The task is to find the biaxial strain in the (010) plane at which Y2TaNbO8 (C2) has a minimum direct gap of 3.933 eV, to within 0.004 eV. The calculations use PBE in VASP 6.6.1. Our choice is restricted to 0, +0.75, +1.5 and +2.25 %, because these are the only settings at which a run can be done.

The first run, at 0 %, gives 3.978 eV.

With the first run at one end of the range giving too high a value, the search can only continue toward the other end. The next step is +1.5 %, which yields 3.935 eV. Since this lies within the tolerance, we stop here.